For WSnO5 (I4mm), we search for the pressure that gives a lattice parameter c of 8.609 Å within 0.080 Å, calculating each setting with r2SCAN in the unnamed code. Keep in mind that calculations are available only at 0, 5, 10, 15 and 20 GPa, so the answer has to be one of these settings.

A first run at 15 GPa gives 8.155 Å.

So far the result is too low. Recall that pressure usually shortens the lattice parameters. Following that, we try 10 GPa next and obtain 8.607 Å. This is within the tolerance, so the search stops here.